For MnFeNi5Pd (P4/mmm), the density is to be brought to 9.28 g/cm³, within 0.01 g/cm³, by choice of biaxial strain in the (100) plane. Each run is a calculation with PBEsol in VASP. Runs can be carried out at -1.6, -0.8, 0, +0.8 and +1.6 % and at no other setting.

The search begins at -0.8 %, where the value is 9.41 g/cm³. The value so far is too high. Since stretching a crystal usually lowers its density, the next run uses +0.8 %. It gives 9.28 g/cm³. The deviation from the target 9.28 g/cm³ is within the tolerance. The search ends here.